## Selecting from crystals that contain tantalum by formation energy

Among 10 crystals that contain tantalum, we seek one with a formation energy of −1.001 eV/atom ± 0.080 eV/atom, computing candidates in turn with RPA@r2SCAN using VASP. All crystal structures had been relaxed with r2SCAN prior to these calculations. The mean atomic mass, already known, is listed for each candidate:

```
candidate          mean atomic mass (u)
LiTaO2 (P6_3/mmc)                  55.0
TaNbH2O6 (R3)                      37.2
TaN (NiAs type)                    97.5
HfTaIr6 (Fm-3m)                   189.1
Y2TaN3O (Immm)                     59.5
TaP (WC type)                     106.0
TaAlCu2 (P4/mmm)                   83.8
TaWSi4 (P4/nmm)                    79.5
TaC (zinc blende)                  96.5
ZrTaVN3 (P-6)                      60.9
```

Guided by earlier results, in which crystals that contain tantalum with a higher mean atomic mass mostly show a higher formation energy, the search proceeds accordingly. First, HfTaIr6 is calculated: −0.798 eV/atom. Too high. A lower mean atomic mass is needed, so TaP (mean atomic mass 106.0 u) is calculated, giving −1.010 eV/atom. This is the crystal sought, found after two runs.